## Finding the share of Zr replaced by Nb that gives ZrB2 (P6/mmm) a target density

The goal is a density of 6.721 g/cm³, within 0.040 g/cm³, for ZrB2 (P6/mmm), and the setting we vary is the share of Zr replaced by Nb. All runs use PET-OMAD-S in UPET 0.3.1. Only the settings 0, 33.3, 66.7 and 100 % are available for runs, so the search is limited to these.

At 33.3 %, the first calculation yields 6.471 g/cm³.
That is below the target. To see which way the value moves, we also ran at 100 % and obtained 6.958 g/cm³.
From a straight line through the previous two points, the target should lie at roughly 68 %. Running at the nearest setting, 66.7 %, gives 6.721 g/cm³.
With that, the result sits within the tolerance of the target, and the search closes after three runs.